Which of the crystals of space group R3c meets the minimum optical phonon frequency target

Goal: find which of 11 crystals of space group R3c has a minimum optical phonon frequency of 50.90 cm⁻¹, within 7.00 cm⁻¹. The minimum optical phonon frequency is calculated for one candidate at a time with MACE-MPA-0+D3(BJ) in MACE 0.3.16.

Known mean nearest-neighbour distance of the candidates, taken from earlier calculations:

```
candidate  mean nearest-neighbour distance (Å)
GaInO3                                   1.987
ScAlO3                                   1.915
NaNbS3                                   2.387
ScBiO3                                   2.118
MgTiO3                                   1.893
AlInO3                                   1.937
NaNbO3                                   2.004
NaNbSe3                                  2.537
LiNbS3                                   2.351
LuGaO3                                   1.994
YScO3                                    2.105
```

The choice follows earlier results for crystals of space group R3c: those with a larger mean nearest-neighbour distance mostly have a lower minimum optical phonon frequency. The first candidate is YScO3. Its minimum optical phonon frequency comes out as 164.57 cm⁻¹. Since the value is too high, NaNbSe3 is tried next for its larger mean nearest-neighbour distance of 2.537 Å. It gives 28.52 cm⁻¹. Since the value is too low, NaNbS3 is tried next for its smaller mean nearest-neighbour distance of 2.387 Å. It gives 55.61 cm⁻¹. The search ends here, with this crystal as the answer.